**A crystal with a chosen formation energy among crystals of space group Cm**

I ask which of 12 crystals of space group Cm has a formation energy of -0.1952 eV/atom, within 0.0300 eV/atom, and calculate the formation energy for one candidate at a time with PBE+D3(BJ) in the unnamed plane-wave code. The volume per atom of each candidate is known from earlier calculations and is listed below.

| candidate | volume per atom (Å³) |
|---|---|
| W2MoS6 | 17.334 |
| TaNbWSe2S4 | 19.015 |
| AsPH8F2 | 24.064 |
| AlGaIn2TeSe3 | 28.199 |
| Al6Se5S | 24.010 |
| AlInSe2 | 23.868 |
| PtW2Se2S4 | 19.261 |
| BiSb3TeSe4S | 27.455 |
| Hf4Se3S5 | 22.740 |
| Bi2Sb2Te5Se | 31.714 |
| HfTaTe2Se2 | 24.685 |
| Si2SeS3 | 24.756 |

The choice is guided by a trend seen earlier for crystals of space group Cm. Where the volume per atom is larger, the formation energy is mostly higher as well.

A first calculation, for BiSb3TeSe4S, gives a formation energy of -0.2478 eV/atom.

That is too low, so I turn to a crystal with a larger volume per atom: AlGaIn2TeSe3, whose volume per atom is 28.199 Å³. It gives -0.4584 eV/atom.

With AlGaIn2TeSe3 the value moved the wrong way, which shows that volume per atom is not the only factor. I carry on. To bring the value up I take Bi2Sb2Te5Se, whose volume per atom of 31.714 Å³ is larger. It yields -0.2044 eV/atom.

This is the crystal I was looking for.